Among 12 crystals that contain silver, we seek one with an elastic constant C44 of 26 GPa within 1 GPa. The calculations use PET-OMat-S+D3(BJ) as implemented in UPET, one candidate at a time.

For each candidate, the formation energy is known from previous calculations. These values are shown below.

| candidate | formation energy (eV/atom) |
|---|---|
| YAgTeSe (R3m) | −1.02 |
| LiGa2AgS4 (I-42m) | −0.84 |
| Al2CuAgTe4 (I-42m) | −0.24 |
| TlAgHg2Te4 (I-42m) | −0.06 |
| ZnAgPS4 (I-4) | −0.44 |
| InAgCl4 (R-3m) | −0.95 |
| LuAgTeSe (R3m) | −0.97 |
| LiAgCl2 (R3m) | −1.30 |
| AlAgHg2Te4 (I-42m) | −0.18 |
| NaAgCl2 (R3m) | −1.25 |
| Hf2AgIrSn2 (R3m) | −0.46 |
| InAgHg2Te4 (I-42m) | −0.14 |

In earlier results for crystals that contain silver, a higher formation energy usually accompanies a higher elastic constant C44. Candidates are chosen with this in mind.

We start with InAgCl4, which gives 18 GPa. The result undershoots. A higher formation energy should help, so we take Hf2AgIrSn2 (−0.46 eV/atom). It returns 46 GPa. Fitting a straight line to the last two results gives a formation energy of about −0.81 eV/atom. Of the candidates left, LiGa2AgS4 lies closest with −0.84 eV/atom. The calculation returns 26 GPa. With this result inside the tolerance, the search identifies this crystal and stops.